We seek the biaxial strain in the (0001) plane that brings the minimum optical phonon frequency of BaTiO3 (R3m) to 166.25 cm⁻¹, within 1.00 cm⁻¹, using PBEsol calculations in Quantum ESPRESSO. Only the settings 0, +0.5, +1 and +1.5 % are available for calculation.

Starting at +1.5 %: 152.18 cm⁻¹. Since the first run already sat at an end of the range and came out too low, every remaining candidate lies on one side of it. Next: +0.5 %. Result: 163.34 cm⁻¹.

The step helped but fell short. Going further, to 0 %, gives 168.88 cm⁻¹. Between 0 % and +0.5 % there is no further setting, and the target of 166.25 cm⁻¹ lies between their results. Neither result is within the tolerance. The best available is 0 %, which gives 168.88 cm⁻¹. Interpolating linearly gives an estimate of about +0.24 % for the target.

Table of runs, in the order performed:

```
strain (%)  min. optical phonon at Γ (cm⁻¹)
1.5                                  152.18
0.5                                  163.34
0                                    168.88
```